This study seeks the biaxial strain in the (11-20) plane that brings the in-plane stress of Te (P3_121) to 0.6 GPa, within 0.1 GPa, by means of PBE+D3(BJ) calculations with ABINIT 10.8.3. Calculations could be carried out only at -1.5, -0.75, +0.75 and +1.5 %.

At −0.75 %, the first result is −0.7 GPa. The current value is too low. As more stretching needs more tensile stress, the appropriate next setting is +1.5 %, for which the calculation returned 1.2 GPa. A linear estimate based on the last two runs places the target near +0.79 %. The closest available setting is +0.75 %, which yields 0.6 GPa. With this result inside the tolerance, the search is complete after three runs in total.

A summary of all runs, arranged in the order in which they were made, is provided below.

| strain (%) | in-plane stress (GPa) |
|---|---|
| −0.75 | −0.7 |
| 1.5 | 1.2 |
| 0.75 | 0.6 |